# Search over strain along [100] under uniaxial stress for a target transverse strain of MgPbS2 (Pmmn)

For MgPbS2 (Pmmn), the strain along [100] under uniaxial stress is sought at which the transverse strain equals -0.54 % to within 0.05 %. The runs were made in MACE with MACE-MPA-0. The choice of setting is confined to -2, -1, +1 and +2 %, as runs cannot be performed anywhere else.

A first run was made at -2 %, giving 0.52 %. It is known that a crystal that is stretched in one direction usually shrinks across it. As the current value is too high, +1 % is chosen for the next run, and a value of -0.26 % is obtained. The linear estimate based on the last two runs is about +2.1 %. Since +2 % is the nearest available setting, it was chosen, giving -0.52 %. The value is accepted, since it falls within the tolerance of the target. The search ends after three runs.